Among 14 crystals that contain oxygen, one with a maximum atomic spin moment of 3.65 μB, within 0.10 μB, is sought. Candidates are calculated one at a time with revPBE in SIESTA.

For each candidate, the density of states near the Fermi level is known from earlier calculations:

| candidate | structure | DOS within 0.2 eV of the Fermi level (states/eV per atom) |
|---|---|---|
| NbVO4 | Cmmm | 0.58 |
| SrCaRu2O6 | Imm2 | 0.45 |
| Ba2CaOsO6 | Fm-3m | 0.48 |
| FeNiO3 | R32 | 0.63 |
| CaLu2CrO6 | R-3 | 0.54 |
| AlRuBi2O6 | P4/mmm | 0.31 |
| Sr2VO4 | I4/mmm | 0.35 |
| BaSrRu2O6 | Imm2 | 0.40 |
| La2CuSnO6 | R-3 | 0.53 |
| Ca2NbRuO6 | I4/m | 0.37 |
| TiTaO4 | Cmmm | 0.51 |
| CaLa2CrO6 | R-3 | 0.59 |
| VFeO3 | R32 | 0.89 |
| TaVO4 | Cmmm | 0.52 |

The choice is guided by earlier results for crystals that contain oxygen: where the density of states near the Fermi level is higher, the maximum atomic spin moment is mostly larger as well.

1. For SrCaRu2O6, the first candidate, the maximum atomic spin moment is 1.28 μB.
2. The value is too low, so VFeO3 is tried next for its higher density of states near the Fermi level of 0.89 states/eV per atom. It gives 3.62 μB.

VFeO3 meets the target with 3.62 μB, after two runs.